Finding the strain along [0001] under uniaxial stress that gives Al3AsP2 (P3m1) a wanted volume per atom

For Al3AsP2 (P3m1), we look for the strain along [0001] under uniaxial stress that brings the volume per atom to 20.69 Å³, within 0.02 Å³. Each setting is calculated with MACE-MPA-0+D3(BJ), using MACE. The available settings are -3.6, -2.4, -1.2 and 0 %. Runs at other values are not possible.

We start at 0 % and obtain 20.93 Å³.

So far the result is too high. From physics we know that stretching a crystal usually gives it more volume. Following that, the next run is at −2.4 %, which gives 20.69 Å³.

That is close enough to the target 20.69 Å³, and the search ends after two runs.